A worked example: pressure and the lattice parameter c of Li3BiS3 (R3c)

Our question: at what pressure does the lattice parameter c of Li3BiS3 (R3c) reach 7.786 Å, within 0.050 Å? We answer it with r2SCAN calculations in the unnamed plane-wave code. The available settings are 0, 5, 10, 15 and 20 GPa. No values in between can be computed here.

Our starting point is 0 GPa. There the value is 8.193 Å. Physics tells us that pressure usually shortens the lattice parameters. The value is too high, so we step to 10 GPa. The result is 7.516 Å.

Draw a straight line through the last two runs. It reaches the target at about 6.0 GPa. The nearest available setting is 5 GPa. It gives 7.776 Å. The result lies within the tolerance. The search is over after three runs.